Here the question is at what biaxial strain in the (0001) plane the minimum direct gap of NaNbO3 (R3m) comes to 3.499 eV within 0.007 eV, and it is answered by PBE calculations run in ABINIT 10.8.3. Runs are restricted to -1.5, -0.75, 0, +0.75 and +1.5 %.

The first run, at 0 %, gives 3.424 eV. Because the value is too low and one point alone gives no direction, the next run is placed at +0.75 %. It yields 3.461 eV.

From a straight line through the two most recent results, the target should be met at roughly +1.52 %. At +1.5 %, the nearest available setting, the result is 3.495 eV. Since this is within the tolerance, no further runs are needed, and the search is complete after three runs.